We search 11 crystals that contain sulfur for one with a density of 5.3 g/cm³ to within 0.2 g/cm³, computing each candidate in turn with PBE in VASP 6.6.1.

The mean atomic mass of each candidate is already known and listed below.

| candidate | structure | mean atomic mass (u) |
|---|---|---|
| Zn2S3 | R-3m | 45.39 |
| ZrGa2S2 | I4/mmm | 58.96 |
| MgZnS | Pmmn | 40.58 |
| Au2S3 | P6/mmm | 98.02 |
| TlAgS2 | P-4m2 | 94.09 |
| Si2Bi2S | I4/mmm | 101.24 |
| Sb3S | P6_3/mmc | 99.34 |
| PtS2 | rutile | 86.40 |
| Mg2S | Immm | 26.89 |
| ZnBe2SO3 | P4mm | 23.35 |
| Mn2Te3S | P6/mmm | 87.46 |

Earlier results for crystals that contain sulfur show that a higher mean atomic mass mostly goes with a higher density, which guides the choice of candidates.

Starting with MgZnS, we obtain a density of 3.2 g/cm³.

To raise the result, the search moves to a higher mean atomic mass with PtS2 (86.40 u), which gives 7.6 g/cm³.

From a straight line through the latest two points, the target corresponds to a mean atomic mass of about 62.45 u. We calculate ZrGa2S2 (58.96 u), the closest match, and obtain 5.2 g/cm³.

No further candidates need to be examined, since this crystal meets the tolerance.